The question addressed was at which biaxial strain in the (0001) plane the volume per atom of Cs2ZrZn3F12 (R-3m) attains 18.567 Å³, within 0.050 Å³. It was answered by PBE calculations performed with ABINIT 10.8.3. Calculations can be performed only at the following settings: 0, +1.2, +2.4 and +3.6 %.

The search was started at 0 %. The result was 17.890 Å³. A value that is too low has been obtained up to this point. Since stretching a crystal usually gives it more volume, the setting +2.4 % is selected next, and the result is 18.413 Å³.

A linear estimate from the two most recent runs gives about +3.1 %. Since +3.6 % is the nearest available setting, it was used. The result was 18.670 Å³. No setting is found that meets the tolerance. The results for the neighbouring settings +2.4 % and +3.6 % enclose the target of 18.567 Å³ without reaching it closely enough. The best result, 18.670 Å³, is recorded for +3.6 %. Linear interpolation gives about +3.1 % as the point where the target would be met.